The question is which of 10 crystals that contain gallium has a band gap of 1.8 eV, within 0.1 eV. The band gap was calculated for one candidate at a time, with PBEsol+D3(BJ) in GPAW. The crystal structures had been relaxed with PBE+D3(BJ) before these calculations. Each candidate's mean atomic mass, which was available beforehand, is given below.

\begin{tabular}{lr}
\hline
candidate & mean atomic mass (u) \\
\hline
GaInTeSe (P3m1) & 98 \\
GaS (P6\_3/mmc) & 51 \\
GaInSeS (R3m) & 74 \\
GaS (NiAs type) & 51 \\
AlGa4In3S8 (P3m1) & 57 \\
Ga3In3Se4S2 (Cm) & 78 \\
GaN (zinc blende) & 42 \\
Al2GaBN4 (Amm2) & 24 \\
Ga2In2TeSeS2 (P31m) & 80 \\
GaTlSeS (P-6m2) & 96 \\
\hline
\end{tabular}

The choice of the next candidate is guided by earlier results for crystals that contain gallium, in which a higher mean atomic mass mostly coincided with a smaller band gap.

The first candidate is Ga3In3Se4S2, with a calculated band gap of 0.5 eV.

Since the result is below the target, I chose a crystal with a lower mean atomic mass, namely GaN (42 u), which gave 1.7 eV.

That matches the target of 1.8 eV, so this crystal is the one looked for.